The in-plane stress of ZrO2 (P4_2/mnm) should reach 7.079 GPa, within 0.700 GPa. The biaxial strain in the (100) plane needed for this is found by r2SCAN calculations in VASP 6.6.1. Only the settings -2.4, -1.2, +1.2 and +2.4 % are accessible to the calculations.

We start at -1.2 % and obtain -3.609 GPa. The result so far is too low. The search continues on the side indicated by the fact that more stretching needs more tensile stress, with +2.4 % giving 6.920 GPa. This lies within the tolerance, and the search is complete.